One candidate at a time, SevenNet-l3i5 calculations in SevenNet 0.13.0 are used to find which of 12 crystals that contain iron reaches a Young's modulus of 97 GPa, to within 5 GPa.

The table below lists the volume per atom for each candidate, as obtained in earlier calculations.

| candidate | structure | volume per atom (Å³) |
|---|---|---|
| BaFe2AsP | I4mm | 19.09 |
| MnFeCo2P2 | Pmn2_1 | 11.04 |
| Fe6SiSn | R-3m | 12.45 |
| Zn2Fe3Co3C2 | P4mm | 10.63 |
| FeNi2 | I4/mmm | 11.37 |
| GdFeCoGe2 | I-4m2 | 16.22 |
| FeCo3Si4 | R3 | 10.91 |
| Fe2Ni5 | C2/m | 10.98 |
| Fe3NiO4 | Pm-3m | 10.41 |
| Fe2WB3 | C2/m | 8.93 |
| CrFeNi2 | Pmmm | 11.06 |
| Fe2NiSn | F-43m | 13.52 |

Earlier results for crystals that contain iron show that those with a larger volume per atom mostly have a lower Young's modulus. This trend, which holds for crystals that contain iron, was used to guide the choice.

Starting with FeNi2, a Young's modulus of 170 GPa is obtained. This is too high, so a crystal with a larger volume per atom is taken next: GdFeCoGe2, with 16.22 Å³. It gives 129 GPa. The value exceeds the target. A larger volume per atom is chosen, that of BaFe2AsP (19.09 Å³), giving 94 GPa. This result meets the target of 97 GPa, so the crystal sought has been found, after three runs.